## Biaxial strain in the (0001) plane needed for a chosen volume per atom in ScInN2 (R-3m)

Which biaxial strain in the (0001) plane brings the volume per atom of ScInN2 (R-3m) to 12.85 Å³ within 0.03 Å³? Runs with PBE in SIESTA 5.4.2 answer this. The search is limited to 0, +1.2, +2.4 and +3.6 %. Runs at other settings are not possible.

The first run, at 0 %, gives 12.39 Å³.

Because stretching a crystal usually gives it more volume, a result that is too low calls for a move toward +1.2 %. That run gives 12.62 Å³.

From the last two runs, a straight line hits the target at roughly +2.4 %. At +2.4 %, the closest setting, the result is 12.84 Å³.

That matches 12.85 Å³ within the tolerance, and the search is done.